**Exercise: choosing from crystals of four elements by minimum direct gap**

Out of 9 crystals of four elements, the aim was to find one with a minimum direct gap of 1.33 eV, allowing 0.09 eV. Candidates were calculated one after another with PBEsol in Quantum ESPRESSO. The calculations started from structures that had been relaxed with PBE+D3(BJ).

Before any runs were made, the mean atomic mass of every candidate was available, and the table listed it.

| candidate | structure | mean atomic mass (u) |
|---|---|---|
| Li2H2SO | Pm | 10.66 |
| AsPI4N2 | Cm | 80.19 |
| Mo4Te2Se3S3 | Pm | 81.01 |
| WMoTeS3 | P3m1 | 83.93 |
| WMo3Se3S5 | P3m1 | 72.41 |
| Li2H2SeO | Pm | 18.48 |
| Ga2In2Se3S | P3m1 | 79.76 |
| AsPN2Cl4 | Cm | 34.46 |
| WMoSe2S2 | P-6m2 | 83.64 |

The choice was guided by earlier results for crystals of four elements: among them, a higher mean atomic mass mostly came with a smaller minimum direct gap.

The search started with Li2H2SO. Its minimum direct gap was 3.40 eV. The last value exceeded the target, so WMo3Se3S5, with its higher mean atomic mass of 72.41 u, was calculated next, giving 1.40 eV. With the value inside the tolerance around the target of 1.33 eV, this crystal was the answer, found after two runs.